A wanted density for Bi (R-3m): finding the right biaxial strain in the (11-20) plane

At which biaxial strain in the (11-20) plane does the density of Bi (R-3m) come to 9.82 g/cm³, within 0.02 g/cm³? This is found out here by a series of calculations with HSE12, carried out in the unnamed code. It should be kept in mind that runs are possible at -1.6, -0.8, 0, +0.8 and +1.6 % and at no other settings.

To begin with, a calculation is made at 0 %. It gives 9.63 g/cm³. A value that is too low has been obtained. As stretching a crystal usually lowers its density, the next run is made at -0.8 %. This run yields 9.73 g/cm³. If a straight line is drawn through the last two results, the target is reached at about -1.52 %. The run is made at the nearest available setting, -1.6 %, and gives 9.83 g/cm³. The target is therefore met within the tolerance, and the search ends here after three runs.